For Si3Ge2Sn (Cm), a volume per atom of 16.0 Å³ is wanted, with a tolerance of 0.4 Å³. The share of Ge replaced by C is changed from run to run, and the volume per atom is calculated each time with r2SCAN in GPAW 26.7.0. It should be kept in mind that runs are possible at 0, 25, 50, 75 and 100 % and at no other settings.

To begin with, a calculation is made at 0 %. It gives 23.2 Å³. The search was started at an extreme setting, and the result came out too high. Only one direction is left open. With 50 %, the next run yields 19.0 Å³. If a straight line is drawn through the last two results, the target is reached at about 86 %. The run is made at the nearest available setting, 75 %, and gives 17.4 Å³. From the last two runs, a straight line gives about 97 % for the target. The closest available setting, 100 %, is chosen, and 16.1 Å³ is found. The difference from the target, 16.0 Å³, is now within the tolerance, so the search can be ended.